Matching a required effective electron mass among crystals of space group Cm

Calculations with PBE in VASP, made for one candidate at a time, are to find which of 12 crystals of space group Cm has an effective electron mass of 0.196 mₑ, within 0.030 mₑ.

Earlier calculations give the band gap of each candidate, as listed below.

| candidate | band gap (eV) |
|---|---|
| Sc5InN6 | 1.13 |
| GeSn5O6 | 0.61 |
| YAl3P3N | 1.23 |
| MgZn4O5 | 1.06 |
| Al8GaInSb10 | 0.74 |
| Li2P2Te3S3 | 1.15 |
| Mg2ZnCdSe4 | 1.51 |
| Zn2Cd4Te3Se3 | 0.46 |
| Cd7Te4Se2S | 0.36 |
| BaMgCl2F2 | 5.26 |
| Mg2ZnCdTe4 | 1.33 |
| Mg3HgS4 | 1.68 |

Since earlier results for crystals of space group Cm mostly pair a larger band gap with a larger effective electron mass, the candidates are chosen accordingly. The search starts with YAl3P3N, which gives 0.488 mₑ. Too high a result calls for a smaller band gap. The choice falls on Zn2Cd4Te3Se3, whose band gap is 0.46 eV, and it gives 0.059 mₑ. The last two results, joined by a straight line, point to a band gap of about 0.71 eV. The next candidate is Al8GaInSb10, whose band gap of 0.74 eV comes closest, and it gives 0.072 mₑ. Since the value is too low, Li2P2Te3S3 is chosen next for its larger band gap of 1.15 eV. It yields 0.729 mₑ. This is too high, so a crystal with a smaller band gap comes next: MgZn4O5, with a band gap of 1.06 eV. It gives 0.187 mₑ. With this result the search is complete after five runs, and this crystal is the one sought.